## Si7Ge (Cm): finding the pressure that gives the wanted lattice parameter c

We calculate the lattice parameter c of Si7Ge (Cm) with PBEsol in the unnamed plane-wave code at several values of the pressure, and stop when it reaches 6.655 Å within 0.002 Å. At present the workflow accepts just the settings 0, 0.5, 1, 1.5 and 2 GPa.

The first result is 6.684 Å, at 0 GPa.
The last run leaves the value too high. It is known that pressure usually shortens the lattice parameters. Accordingly, the next run takes 0.5 GPa, giving 6.671 Å.
The last two runs define a straight line that meets the target at roughly 1.12 GPa. We take 1 GPa, the nearest available setting, and obtain 6.660 Å.
The direction is right and the step too small. We go on to 1.5 GPa and get 6.648 Å.
Between 1 GPa and 1.5 GPa, which sit next to each other among the available settings, the result crosses 6.655 Å without either run landing within the tolerance. The search reports 1 GPa as the closest, at 6.660 Å. Linear interpolation gives about 1.21 GPa.